The question is which of 15 crystals of four elements has a formation energy of -1.4959 eV/atom, within 0.1000 eV/atom. The formation energy is calculated for one candidate at a time with PBEsol in Quantum ESPRESSO.

Earlier calculations give the volume per atom of each candidate. The table lists these values.

| candidate | structure | volume per atom (Å³) |
|---|---|---|
| YSc6InN8 | C2/m | 11.74 |
| Al2GaInSe6 | Pm | 25.78 |
| Ti2NbVO8 | Immm | 10.57 |
| Ca3HfTiO7 | I4mm | 12.90 |
| Mg2Cd2SeS3 | P3m1 | 24.50 |
| LiLaCu2P2 | P-3m1 | 15.60 |
| KGaSeO | Pmm2 | 22.00 |
| MgZnTeSe | Pmm2 | 27.20 |
| Ga3In3Sb2As4 | P3m1 | 27.42 |
| ZrNbSi2O8 | I-4m2 | 10.73 |
| CsKB6H6 | F-43m | 13.57 |
| VCuHI2 | P2/m | 20.46 |
| Zr2TiNbO8 | C222 | 13.19 |
| RbVCuN2 | P-4m2 | 15.70 |
| Ca2HgPdO4 | P4/mmm | 16.82 |

Among crystals of four elements, a larger volume per atom mostly goes with a higher formation energy. This rule comes from earlier results. It is used to pick the next candidate.

The search starts with MgZnTeSe. The result is -0.7350 eV/atom. The target is lower. Hence KGaSeO is tried, whose volume per atom is smaller at 22.00 Å³. Its value is -1.1508 eV/atom. If the last two results are joined by a straight line, the target corresponds to a volume per atom of roughly 17.68 Å³. Among those not yet calculated, Ca2HgPdO4 (16.82 Å³) is nearest, and the result is -1.4593 eV/atom. With this result the search is complete after three runs. This crystal is the answer.